Reaching a set Drude plasma energy in NbN (NiAs type) by changing the biaxial strain in the (0001) plane

Target: a Drude plasma energy of 3.760 eV for NbN (NiAs type), with a tolerance of 0.030 eV. We vary the biaxial strain in the (0001) plane and calculate each case with PBEsol in the unnamed plane-wave code. Any run has to use one of -2.4, -1.2, 0, +1.2 and +2.4 %. Settings in between are not available.

Run one, at 0 %: 3.474 eV. The value falls short, but one run gives no direction. At +1.2 % we get 3.624 eV. Fit a straight line to the last two results and the target lands at roughly +2.3 %. At +2.4 %, the nearest setting, we get 3.780 eV. That is within the tolerance, so the search stops here.